A series of PBEsol calculations in VASP 6.6.1 was undertaken to establish the pressure at which the volume per atom of Zn2GaSi (Heusler) lies within 0.090 Å³ of 14.058 Å³. The available settings are limited to 0, 4, 8 and 12 GPa, and calculations at intermediate values are not possible.

The initial run was made at 0 GPa and produced 15.898 Å³. Because pressure lowers the volume per atom, a value that is too high indicates which side of the range to pursue. The run at 8 GPa was chosen on that basis and yields 14.556 Å³. A linear estimate from the last two results places the target at about 11.0 GPa. The run was made at 12 GPa, the closest setting available, and yielded 14.071 Å³. The tolerance is met, and the search is accordingly closed.